## The band gap of crystals of three elements and the search for a wanted value

This section follows a search among 11 crystals of three elements for a band gap of 1.131 eV, within 0.090 eV, in which the candidates are calculated one at a time with revPBE in GPAW. The crystal structures used here had been relaxed beforehand with PBE. Each candidate's mean atomic mass is known beforehand, as the following table shows.

```
candidate,structure,mean atomic mass (u)
Pb2SeS,R-3m,131.36
Fe6SnAs,P-6m2,66.09
InAuSn,P3m1,143.50
HfTiO4,Pmn2_1,48.39
HfTiO4,P2/c,48.39
ZrSiC2,P3m1,35.83
Nb3MoN4,Pm-3m,53.84
ScNbFe4,P-6m2,60.21
TiGeO4,Cmmm,30.75
AlInP2,R3m,50.94
RbNiCl3,P6_3/mmc,50.10
```

Earlier results for crystals of three elements show that those with a higher mean atomic mass mostly have a smaller band gap. This guides the choice among the candidates.

The first candidate is Pb2SeS, whose band gap comes out as 0.472 eV.

Since the result falls short of the target, we turn to a lower mean atomic mass and take Fe6SnAs, with 66.09 u, which gives 0.000 eV.

The result for Fe6SnAs departs from the target, against the rule of thumb, which makes clear that the mean atomic mass is not all that counts. The search proceeds nonetheless. To raise the result, a crystal with a lower mean atomic mass is chosen, namely ZrSiC2 at 35.83 u, and it yields 1.136 eV.

The value lies within the tolerance, so this is the crystal the search was meant to find.